## Screening of crystals of four elements for a target shear modulus

Among 16 crystals of four elements, one with a shear modulus of 28 GPa, within 4 GPa, is to be found. Candidates are calculated one at a time with PET-OMat-S in UPET.

Values of volume per atom from earlier calculations are given for each candidate in the table below.

| candidate | structure | volume per atom (Å³) |
|---|---|---|
| NaNbCrS4 | P2/m | 20.88 |
| HfTi2CN2 | I4/mmm | 10.69 |
| SrLiGaP2 | I-4m2 | 20.05 |
| CuPtIrRu | P4mm | 14.02 |
| Ta4V6SiPb | P-3m1 | 15.68 |
| Al2InSbP2 | I-4m2 | 25.56 |
| Ni3Pt3Si2Ge | I-4m2 | 14.67 |
| MnFeCoPd | Pmmm | 13.36 |
| MnCu3Se2S2 | Cmm2 | 21.22 |
| TaSi3Ge2C2 | Pm | 14.61 |
| CoPd5Si2Ge | Amm2 | 14.28 |
| Zr2InCdNi | Cmmm | 19.99 |
| Mg2Cd2TeSe3 | Cm | 30.00 |
| AlAgHg2S4 | I-42m | 24.20 |
| NiPt2RuSi4 | Pm | 14.20 |
| TiAlWMo | P4mm | 15.89 |

The choice was guided by earlier results for crystals of four elements: where the volume per atom is larger, the shear modulus is mostly lower.

MnFeCoPd is calculated first. Its shear modulus comes out as 59 GPa. Since the last value exceeds the target, a candidate with a larger volume per atom is chosen. Ta4V6SiPb (15.68 Å³) gives 68 GPa. Contrary to the rule of thumb, the value for Ta4V6SiPb lies further from the target. Evidently more than the volume per atom matters. The search proceeds. To bring the result down, NaNbCrS4 is calculated next, with a larger volume per atom of 20.88 Å³. It gives 23 GPa. Linear estimate: a volume per atom of about 20.30 Å³. Nearest remaining candidate: SrLiGaP2, at 20.05 Å³. Result: 26 GPa. The crystal sought has been found.